A density of states near the Fermi level of 0.40 states/eV per atom, within 0.02 states/eV per atom, is sought among 9 crystals of space group R3m. Candidates are calculated one after another with PBE in PySCF. All structures were first relaxed with PBEsol. The values were then calculated on these structures. For all candidates, the mean atomic mass is known in advance. The values are as follows.

```json
[
  {"candidate": "SiPbAs2", "mean atomic mass (u)": 96.28},
  {"candidate": "CdSnAsP", "mean atomic mass (u)": 84.25},
  {"candidate": "SiPbSb2", "mean atomic mass (u)": 119.70},
  {"candidate": "TaGe2Sb", "mean atomic mass (u)": 111.99},
  {"candidate": "In2BiP", "mean atomic mass (u)": 117.40},
  {"candidate": "In2SbP", "mean atomic mass (u)": 95.59},
  {"candidate": "SiPbBi2", "mean atomic mass (u)": 163.31},
  {"candidate": "SnGeSiC", "mean atomic mass (u)": 57.86},
  {"candidate": "CdGeAsP", "mean atomic mass (u)": 72.73}
]
```

Earlier results for crystals of space group R3m show that those with a higher mean atomic mass mostly have a higher density of states near the Fermi level. This trend guided the choice of candidates. SnGeSiC is calculated first. Its density of states near the Fermi level comes out as 0.03 states/eV per atom. This lies below the target. A higher mean atomic mass is needed. SiPbSb2 has 119.70 u and gives 0.40 states/eV per atom. This crystal is therefore the one sought.